Which biaxial strain in the (10-10) plane gives InAlN2 (P3m1) a volume per atom of 12.91 Å³, within 0.03 Å³? Runs with CHGNet 0.3.0 in the chgnet package are carried out until this is settled. Each run must use one of the following settings: -3.6, -2.4, -1.2 and 0 %.

At 0 %, the calculation yields 13.27 Å³. Because the current value is too high and stretching a crystal usually gives it more volume, the setting is moved accordingly. The run at -1.2 % gives 13.10 Å³.

The last two runs suggest, by a linear estimate, a setting of about -2.5 %. The closest one available is -2.4 %, and it yields 12.97 Å³. Since the previous step did not go far enough, the search continues at -3.6 %, with the result 12.83 Å³. The results for the neighbouring settings -3.6 % and -2.4 % enclose the target of 12.91 Å³, but both miss the tolerance. Of the two, -2.4 % is closer, at 12.97 Å³. A linear fit between them suggests that the target would be met at about -2.9 %.